I looked for the shear strain between [001] and [100] at which the mean nearest-neighbour distance of BN (Fmm2) comes to 1.415 Å, within 0.001 Å, using LDA in CP2K 2026.2. Settings other than 0, +2.25, +4.5 and +6.75 % cannot be run.

Run one, at 0 %: 1.437 Å.

With the first run at the limit of the range giving a value that was too high, every remaining setting lies on one side of it. Next in line was +4.5 %, which gave 1.422 Å.

The linear estimate from the last two runs is about +6.6 %. The closest setting available is +6.75 %, giving 1.415 Å.

The result is within the tolerance. The search is finished after three runs.

Here are the runs, in the order in which they were made:

```
strain (%)  mean nearest-neighbour distance (Å)
0                                         1.437
4.5                                       1.422
6.75                                      1.415
```